**How the band gap of CsPbCl3 (cubic perovskite) responds to share of Cl replaced by I**

We seek the share of Cl replaced by I for which the band gap of CsPbCl3 (cubic perovskite) equals 1.34 eV within 0.02 eV. The calculations are done with PBE+D3(BJ) using VASP. The set of possible settings was limited to 0, 33.3, 66.7 and 100 %.

A first calculation at 33.3 % returns 1.50 eV. This is too high. One run does not show which direction to go, so a second run is made at 0 %. It gives 2.05 eV. The result moved away from the target. We switch to 66.7 %, on the opposite side. This gives 1.39 eV. The direction was right, but the step was too small. A run at 100 % goes further and yields 1.34 eV. This is close enough to the target value of 1.34 eV. The search therefore ends.